**Finding the pressure at which TiTaMoC3 (P3m1) reaches a given change in volume per atom**

In this exercise we look for the pressure at which TiTaMoC3 (P3m1) has a change in volume per atom of −3.6 %, within 0.2 %. The calculations are done with r2SCAN in GPAW. Runs are available only at 4, 8, 12 and 16 GPa, and no intermediate settings may be used.

At 4 GPa, the starting point, the result is −1.3 %. With the first setting taken from one end of the range, the value it gives is too high, and so the search can only continue in one direction. Moving on to 12 GPa, we obtain −3.5 %. This is within the tolerance of the target, so the search ends here.